The aim is a volume per atom of 14.26 Å³ (tolerance 0.03 Å³) for NiPtSiGe (Pm), to be reached by varying the biaxial strain in the (001) plane. Calculations use PBE in GPAW. Calculations are available only at -2.4, -1.2, 0, +1.2 and +2.4 %.

At +1.2 %, the initial calculation yields 14.75 Å³. The value obtained so far is too high. It is known that stretching a crystal usually gives it more volume, so the search moves to −1.2 % and obtains 14.44 Å³. The last two results, joined by a straight line, meet the target at roughly −2.6 %. At −2.4 %, the nearest setting, the calculation yields 14.28 Å³. This lies within the tolerance, and the search ends after three runs.

Below, the runs appear in the order in which they were made.

| strain (%) | volume per atom (Å³) |
|---|---|
| 1.2 | 14.75 |
| −1.2 | 14.44 |
| −2.4 | 14.28 |